Searching crystals of space group I4mm for a chosen elastic constant C44

The question was which of 9 crystals of space group I4mm had an elastic constant C44 of 117 GPa, within 3 GPa. We calculated the elastic constant C44 one candidate at a time, with SevenNet-l3i5 in SevenNet 0.13.0. Earlier calculations had already given us the volume per atom of all the candidates. They are listed here.

| candidate | volume per atom (Å³) |
|---|---|
| CoNiIrSi6 | 13.8 |
| CrAlMo | 14.0 |
| TaNbVC3 | 10.7 |
| Sr3FeWO7 | 14.3 |
| CsLaIrO4 | 15.5 |
| Ti2VCN2 | 9.5 |
| Zr2HfNb2N5 | 11.7 |
| BaSrIrO4 | 15.1 |
| TaNb2CN2 | 11.2 |

The choice was guided by earlier results for crystals of space group I4mm, where those with a larger volume per atom mostly had a lower elastic constant C44. The search began with Zr2HfNb2N5, at 74 GPa. That was too low, so the next crystal had a smaller volume per atom. It was Ti2VCN2, with 9.5 Å³, and it gave 117 GPa. This was the crystal we wanted, so we stopped there.